The aim is to find the pressure at which the volume per atom of W2MoS6O3 (Cmmm) reaches 23.2 Å³, within 0.1 Å³. Calculations with PBE in SIESTA 5.4.2 are used to answer this. Calculations are available only at the settings 0, 1, 2 and 3 GPa.

At 1 GPa, the first calculation yields 22.9 Å³. At this stage the value was too low. It is known that pressure lowers the volume per atom. The search therefore turned to 0 GPa, and the result was 23.2 Å³. That result is within the tolerance, and the search is complete after two runs.